**Tuning the minimum direct gap of Be2C (antifluorite) through the strain along [111] under uniaxial stress**

To find the strain along [111] under uniaxial stress at which Be2C (antifluorite) attains a minimum direct gap of 3.990 eV, within 0.010 eV, we performed a series of PBE calculations with GPAW 26.7.0. The geometries underlying these results were relaxed with r2SCAN in a preceding step. Since runs are possible only at -2.25, -1.5, -0.75 and 0 %, the answer is restricted to these values.

An initial calculation at 0 % yields 4.120 eV.

With the first run at the edge of the range giving too high a value, the search could continue in one direction only, and the run at -1.5 % then gave 3.987 eV.

This value lies within the tolerance, so the search was complete after two runs.